## Finding the biaxial strain in its plane that gives In6Se5S (single layer) a chosen electron affinity

Using LDA in SIESTA 5.4.2, we search for the biaxial strain in its plane at which the electron affinity of In6Se5S (single layer) comes to 4.77 eV, allowing a deviation of 0.03 eV. The calculations cover only the settings -2.4, -1.2, 0, +1.2 and +2.4 %.

We start the search at +2.4 %, which gives 4.86 eV. An extreme setting starts the search, and its result exceeds the target. This leaves candidates on one side only. Among them, 0 % comes next and gives 4.56 eV.

Drawing a straight line through the last two results, we expect the target at about +1.7 %. The nearest setting we can use is +1.2 %, which yields 4.71 eV. Between the neighbouring settings +1.2 % and +2.4 % the result passes the target of 4.77 eV, but neither of them lands within the tolerance. The nearest result belongs to +1.2 % and equals 4.71 eV. A straight line through both results meets the target at roughly +1.7 %.